This section identifies which of 10 crystals of space group F-43m has a minimum direct gap of 3.02 eV, within 0.10 eV. We calculated candidates one by one with r2SCAN in VASP 6.6.1. The structures used here had been relaxed with PBE. Below, the candidates are listed with their known mean atomic mass.

| candidate | mean atomic mass (u) |
|---|---|
| TiSiO4 | 23 |
| CsRbSnCl6 | 61 |
| TiGeO4 | 31 |
| RbBH4 | 17 |
| BeSO4 | 18 |
| BaCaLuAsO6 | 52 |
| BaZrSnPbO6 | 65 |
| RbIO4 | 46 |
| BaCaLaAsO6 | 49 |
| HgSO4 | 49 |

Among crystals of space group F-43m, a higher mean atomic mass mostly goes with a smaller minimum direct gap, according to earlier results. This trend guided the search.

We began with TiGeO4, which gives 4.77 eV.

The result exceeds the target. BaCaLuAsO6, with its higher mean atomic mass of 52 u, gives 3.71 eV.

The value is too high. The next candidate, CsRbSnCl6, has a higher mean atomic mass of 61 u and gives 3.04 eV.

CsRbSnCl6 meets the target with 3.04 eV, after three runs.